Search over biaxial strain in the (10-10) plane for a target mean nearest-neighbour distance in GeTe (R3m)

This search looks for the biaxial strain in the (10-10) plane that brings the mean nearest-neighbour distance of GeTe (R3m) to 2.8009 Å within 0.0010 Å. All runs use PBEsol in GPAW. The available settings were limited to -2.4, -1.6, -0.8 and 0 %.

At 0 %, the first run yields 2.8274 Å. So far the result is too high, and because stretching a crystal usually moves its atoms apart, the search moves to -0.8 %. There the calculation gives 2.8173 Å.

The last two runs, joined by a straight line, point to about -2.10 %. The run is made at -2.4 %, the nearest available setting, with a result of 2.7974 Å. The runs at -2.4 % and -0.8 % lie on either side of the target, so -1.6 % is chosen next. The result is 2.8015 Å. The run at -1.6 % gives 2.8015 Å, which meets the target of 2.8009 Å, after four runs in all.